The question here is at which biaxial strain in the (001) plane the volume per atom of CaLa2S4 (I-42d) reaches 22.54 Å³, within 0.06 Å³. We'll answer it with PBEsol calculations in the unnamed plane-wave code. The runs are limited to -2, -1, 0, +1 and +2 %, with nothing in between.

The first run, at 0 %, gives 22.42 Å³. The value so far is too low, and we know that stretching a crystal usually gives it more volume. That points us to +2 %, which gives 23.02 Å³.

Somewhere between 0 % and +2 % is where we want to be. At +1 %, which lies in that range, we get 22.72 Å³. We end up between 0 % and +1 %, two adjacent settings whose results straddle 22.54 Å³. Neither is close enough. If we pick the nearer, that's 0 % at 22.42 Å³, and a straight line between the two results crosses the target at around +0.4 %.